From 10 sheets that contain zirconium, a crystal with an ionisation energy of 5.476 eV, within 0.030 eV, was sought. Each candidate was calculated individually with PBEsol in VASP.

The mean nearest-neighbour distance of each candidate, known from earlier calculations, is listed below.

| candidate | mean nearest-neighbour distance (Å) |
|---|---|
| ZrHfSnSe5S | 2.61 |
| ZrSn2Se5S | 2.64 |
| ZrPtSnSe6 | 2.56 |
| Zr2Hf2Se5S3 | 2.58 |
| ZrHf3Se8 | 2.66 |
| ZrTiSnS6 | 2.46 |
| Zr8Te3Se5S8 | 2.61 |
| ZrBrN | 2.38 |
| Zr2Sn2SeS7 | 2.55 |
| ZrHf2PtS8 | 2.46 |

For sheets that contain zirconium, previous results indicated that a larger mean nearest-neighbour distance was mostly accompanied by a lower ionisation energy. This trend was used to choose the next candidate.

For ZrTiSnS6, the first crystal calculated, the result was 6.334 eV.

Since the value exceeded the target, the next candidate had a larger mean nearest-neighbour distance. This was ZrSn2Se5S (2.64 Å), which gave 5.897 eV.

As the last result was too high, the search moved to a larger mean nearest-neighbour distance and took ZrHf3Se8 (2.66 Å), giving 5.482 eV.

This matched the target of 5.476 eV within the tolerance, so this crystal was the one being looked for.